Among 11 crystals that contain oxygen, we look for one that reaches an electronic permittivity of 4.315, within 0.060, calculating each candidate with LDA+U in the unnamed code.

We know the band gap of each candidate from earlier calculations, and the table shows these values.

```json
[
  {"candidate": "LiYO2", "structure": "P6_3/mmc", "band gap (eV)": 3.43},
  {"candidate": "La2MgHfO6", "structure": "R-3", "band gap (eV)": 4.27},
  {"candidate": "La2MgSiO6", "structure": "R-3", "band gap (eV)": 3.95},
  {"candidate": "La2MgGeO6", "structure": "R-3", "band gap (eV)": 4.37},
  {"candidate": "La2MgTiO6", "structure": "R-3", "band gap (eV)": 3.62},
  {"candidate": "Sr4TiSnO8", "structure": "C2/m", "band gap (eV)": 3.63},
  {"candidate": "MgTiO3", "structure": "cubic perovskite", "band gap (eV)": 1.60},
  {"candidate": "Sr2TiO4", "structure": "I4/mmm", "band gap (eV)": 2.38},
  {"candidate": "SrTiO3", "structure": "cubic perovskite", "band gap (eV)": 2.32},
  {"candidate": "YAgO2", "structure": "P6_3/mmc", "band gap (eV)": 2.74},
  {"candidate": "YAuO2", "structure": "P6_3/mmc", "band gap (eV)": 2.50}
]
```

Earlier results for crystals that contain oxygen show that those with a larger band gap mostly have a lower electronic permittivity, and this guides the choice of the next candidate. A first calculation for YAgO2 yields 5.205. The result lies above the target. We therefore turn to Sr4TiSnO8, whose band gap of 3.63 eV is larger, and obtain 4.310. With this result, the search has found the crystal it needs.